# The Young's modulus of crystals that contain hafnium and the selection of a candidate

We looked for a crystal with a Young's modulus of 355.7 GPa, within 10.0 GPa, among 11 crystals that contain hafnium. Each candidate was calculated in turn with PET-OMat-S in UPET 0.3.1.

The mean nearest-neighbour distance of each candidate was known from earlier calculations and is listed in the following table.

```
candidate          mean nearest-neighbour distance (Å)
Zr3Hf2N5 (C2/m)                                 2.2496
Hf3Zn2Ga3Co (P-6)                               2.5787
HfZnPd6 (P4/mmm)                                2.7719
ZrHfN2 (P2/m)                                   2.2620
HfTi6N7 (I4/mmm)                                2.1059
HfO2 (fluorite)                                 2.1959
Hf6Ga2Re (P-62m)                                2.8258
Hf2SiN3 (C2/m)                                  2.0558
HfTiN2 (P2/m)                                   2.1686
Hf3Ga2W3 (R32)                                  2.6719
HfTaNb2N4 (P4mm)                                2.2202
```

In choosing among the candidates, use was made of earlier results for crystals that contain hafnium: those with a larger mean nearest-neighbour distance had mostly shown a lower Young's modulus.

Starting with HfZnPd6, the calculation gave 145.9 GPa.

The value lay below the target. The next candidate therefore had a smaller mean nearest-neighbour distance: ZrHfN2, with 2.2620 Å, which gave 337.4 GPa.

A linear estimate from the last two results placed the target near a mean nearest-neighbour distance of 2.2133 Å. The closest remaining candidate was HfTaNb2N4, with 2.2202 Å, which gave 287.2 GPa.

The calculation for HfTaNb2N4 went against the rule of thumb and led away from the target. Evidently more than the mean nearest-neighbour distance mattered. The search went on. Since the result was too low, the search moved to Hf2SiN3, a crystal with a smaller mean nearest-neighbour distance of 2.0558 Å. Its value was 361.2 GPa.

This crystal was therefore the one sought, and the search ended after four runs.